# Pressure as a route to a target lattice parameter a in Ba3HfTi2O9 (P4/mmm)

Calculations with PBEsol in VASP are used to find the pressure at which Ba3HfTi2O9 (P4/mmm) has a lattice parameter a of 3.9941 Å. A deviation of up to 0.0030 Å is accepted. Only 0, 3, 6 and 9 GPa are possible as settings for the runs.

The first run, at 3 GPa, gives 4.0343 Å. The current result is too high, and pressure usually shortens the lattice parameters. The search therefore continues with 6 GPa, which gives 4.0135 Å. Drawing a straight line through the last two results puts the target near 8.8 GPa. The next run is at 9 GPa, the nearest setting available, and gives 3.9942 Å. That lies within the tolerance around the target of 3.9941 Å. The search stops here.